Among 16 point defects in crystals that contain carbon, a crystal with a change in volume per atom of 2.854 % ± 0.200 % is sought. Candidates are calculated one by one with SevenNet-l3i5 in SevenNet. Values of the distance to the site's neighbours from earlier calculations are given for each candidate in the table below.

\begin{tabular}{lrrr}
\hline
candidate & crystal structure & defect & mean distance to neighbours (Å) \\
\hline
Ti4WC5 & R-3m & 20\% S & 2.51 \\
Hf2Al4C5 & R-3m & 8.33\% In & 2.26 \\
GeC & P6\_3mc & 6.25\% N, −2\% biaxial strain in the (0001) plane & 2.00 \\
Hf2SnC & P6\_3/mmc & 12.5\% Pb & 3.23 \\
CdCN2 & R-3m & Zn-doped, cell of 32 atoms & 2.25 \\
HfNbCN & R3m & Zr-doped, cell of 28 atoms & 2.29 \\
ScNbCS & R3m & 14.3\% B & 2.34 \\
Si7SnC8 & R3m & 4.76\% Ga & 2.05 \\
LaB5C & P4mm & N-doped, cell of 28 atoms & 1.77 \\
Si3GeC2 & Imm2 & 25\% B & 2.00 \\
HfC & rock salt & 6.25\% W & 2.25 \\
Ti2Nb2CN3 & I4/mmm & B-doped, cell of 32 atoms & 2.21 \\
TaNbC2 & P-6m2 & P-doped, cell of 32 atoms & 2.40 \\
Si5GeC6 & P3m1 & N-doped, cell of 48 atoms & 1.96 \\
Ti2W2SiC3 & P-3m1 & 25\% Nb & 2.27 \\
Ga2CO & R3m & N-doped, cell of 28 atoms & 2.00 \\
\hline
\end{tabular}

Among point defects in crystals that contain carbon, a larger distance to the site's neighbours mostly goes with a larger change in volume per atom, according to earlier results. The choice of the next candidate follows this trend.

1. First, Si7SnC8 with 4.76% Ga is calculated, giving 0.763 %.
2. The result is too low. ScNbCS with 14.3% B, with a larger distance to the site's neighbours of 2.34 Å, follows and gives 1.173 %.
3. Since the result falls short of the target, the search turns to P-doped TaNbC2, whose distance to the site's neighbours is larger, at 2.40 Å. Its result is 2.872 %.

This meets the target within the tolerance, and the search among the crystals ends here.